Target: a mean nearest-neighbour distance of 2.4862 Å (tolerance 0.0200 Å) for BAs (zinc blende), to be reached by adjusting the share of B replaced by Al. Method PBE, code VASP. Runs are possible at 0, 25, 50, 75 and 100 % only.

Starting at 75 % gives 2.2848 Å. The value is too low, and a single point gives no direction. A second run at 25 % gives 2.1762 Å. The direction was wrong. Going to the other side, at 100 %, gives 2.4824 Å. This is within the tolerance, and the search ends after three runs.